Using PBE in FLEUR, the biaxial strain in the (0001) plane is varied until the minimum direct gap of GaAs (wurtzite) lies within 0.009 eV of 0.333 eV. Structures used here come from an earlier relaxation with PBEsol. The available settings were limited to -1.5, -0.75, 0, +0.75 and +1.5 %.

A first run is made at +1.5 % and gives 0.272 eV. A value below the target came from the very first run, which used an extreme setting. Only the settings on the opposite side are left, and +0.75 % is tried next, giving 0.335 eV. That result lies close enough to 0.333 eV, so no further run is needed.